Calculations with PBEsol in VASP 6.6.1 are used to determine the biaxial strain in the (001) plane at which Si3GeSn2N8 (Pm) has a volume per atom of 12.327 Å³, within 0.020 Å³. Runs can be carried out at -3, -2, -1 and 0 %, and at no other settings.

The search begins at 0 %, where the result is 12.496 Å³. It is known that stretching a crystal usually gives it more volume. With the current value too high, the search therefore continues at −2 %, where the result is 12.177 Å³. Drawing a straight line through the two most recent results puts the target near −1.1 %. The closest setting that can be used, −1 %, yields 12.338 Å³. This lies within the tolerance, and the search ends.